Calculations with PBEsol in VASP 6.6.1 are used to find the biaxial strain in its plane at which GeSe (single layer) has a film height of 2.603 Å. A deviation of up to 0.004 Å is accepted. A run can be set up at -2, -1, 0, +1 and +2 %, but not at any other setting.

Starting at 0 %, the calculation gives 2.644 Å. The value is too high. With only one run the direction is unknown, so the next run is at +2 %. It gives 2.602 Å. This result is close enough to the target, so no further run is needed.